At which biaxial strain in the (0001) plane does the density of LuScO3 (P3m1) come to 7.343 g/cm³, within 0.008 g/cm³? We answer this with SevenNet-0 calculations in SevenNet. Only the following settings can be computed: 0, +1.2, +2.4 and +3.6 %.

At +2.4 %, the first run yields 7.288 g/cm³. The value so far is too low. We know that stretching a crystal usually lowers its density. The next setting is therefore 0 %. It gives 7.399 g/cm³. Draw a straight line through the last two points. It meets the target near +1.2 %. At +1.2 %, the closest setting, we get 7.342 g/cm³. The target of 7.343 g/cm³ is met within the tolerance. The search stops here.